Objective: identify which of 10 crystals that contain selenium has a band gap of 0.66 eV, within 0.05 eV. The band gap is calculated with HSE06 in VASP, one candidate at a time. The crystal structures were relaxed beforehand with a different method, PBE+D3(BJ).

The table below gives the mean atomic mass of every candidate, which is known beforehand.

```json
[
  {"candidate": "VPt2Se6", "structure": "C2/m", "mean atomic mass (u)": 101.7},
  {"candidate": "BiSbTeSe2", "structure": "R-3m", "mean atomic mass (u)": 123.3},
  {"candidate": "HfTeSe", "structure": "P3m1", "mean atomic mass (u)": 128.4},
  {"candidate": "In8Te2Se5S", "structure": "Pm", "mean atomic mass (u)": 100.0},
  {"candidate": "Sn2Te3Se", "structure": "Cm", "mean atomic mass (u)": 116.5},
  {"candidate": "SbAsTe2Se", "structure": "Cm", "mean atomic mass (u)": 106.2},
  {"candidate": "GaIn3Se3S", "structure": "P3m1", "mean atomic mass (u)": 85.4},
  {"candidate": "K2Al2Se3S", "structure": "P3m1", "mean atomic mass (u)": 50.1},
  {"candidate": "Mo2SeS3", "structure": "P3m1", "mean atomic mass (u)": 61.2},
  {"candidate": "GeSn2Se6", "structure": "R-3", "mean atomic mass (u)": 87.1}
]
```

Within crystals that contain selenium, earlier results link a higher mean atomic mass to a smaller band gap in most cases. The selection relies on this.

The search starts with In8Te2Se5S, which gives 0.99 eV. The last value is too high. Moving to a higher mean atomic mass, the next candidate is BiSbTeSe2, with 123.3 u. It gives 0.65 eV. This crystal satisfies the requirement, so no further candidates are checked. Total: two runs.